We looked for a crystal among 12 crystals of three elements whose band gap is 1.93 eV, with a tolerance of 0.10 eV. Each candidate was calculated in turn with LDA in ABINIT 10.8.3. The structures we used were relaxed beforehand with a different method, PBEsol.

To guide the search, the table shows the known mean atomic mass of each candidate.

```
candidate             mean atomic mass (u)
YAuO2 (P6_3/mmc)                        79
InAgO2 (R-3m)                           64
Ni8WMo (P4/m)                           75
ScAl3N4 (Pm-3m)                         23
WMoO6 (P2_1)                            47
Mg2SeS (P3m1)                           40
Cd4Te3Se (P-4m2)                       114
Ga3InN4 (Pmn2_1)                        48
Ti4Be3Ru (Im-3m)                        40
LiZnP (half-Heusler)                    34
ScAlO3 (R3c)                            24
CdHgO2 (P4/mmm)                         86
```

For crystals of three elements, a higher mean atomic mass usually goes along with a smaller band gap, based on earlier results. This helped us choose the next candidate.

1. First we calculated Ga3InN4: 1.09 eV.
2. This is too low, so next we tried a crystal with a lower mean atomic mass: LiZnP, whose mean atomic mass is 34 u. It gives 1.16 eV.
3. That falls short of the target. Moving to a lower mean atomic mass, we tried ScAl3N4 at 23 u, which gives 1.96 eV.

This matches 1.93 eV within the tolerance, so the search is over.